At which pressure does the lattice parameter c of InSn (Cmme) come to 10.5132 Å, within 0.0070 Å? This was determined from PBE calculations performed in the unnamed code. Runs are available at 0, 0.5, 1 and 1.5 GPa and at no other settings.

The first run was performed at 0 GPa and gave 10.5579 Å. The value obtained so far was too high. Since pressure usually shortens the lattice parameters, the next run used 1 GPa, which gave 10.4686 Å. A straight line through the last two points reaches the target at about 0.50 GPa. The nearest available setting is 0.5 GPa, which gave 10.5112 Å. With this value inside the tolerance, the search was concluded.